## Adjusting the pressure to reach a set lattice parameter c in CuAu2Sn3 (R-3c)

At which pressure does the lattice parameter c of CuAu2Sn3 (R-3c) come to 15.922 Å, within 0.010 Å? This was determined from r2SCAN calculations performed in the unnamed code. Runs are available at 0, 1.5, 3 and 4.5 GPa and at no other settings.

At 0 GPa, the initial run gave a value of 16.106 Å.
It is known that pressure usually shortens the lattice parameters. With the current value too high, the search moved to 3 GPa, where the result was 15.952 Å.
The change was in the correct direction but insufficient, and we therefore proceeded to 4.5 GPa, which yielded 15.884 Å.
Although the target of 15.922 Å is bracketed by the results for 3 GPa and 4.5 GPa, two neighbouring settings, neither lies within the tolerance, so the search stops without a match. The closest result is 15.952 Å, obtained with 3 GPa. Interpolating linearly, the target would be reached at roughly 3.7 GPa.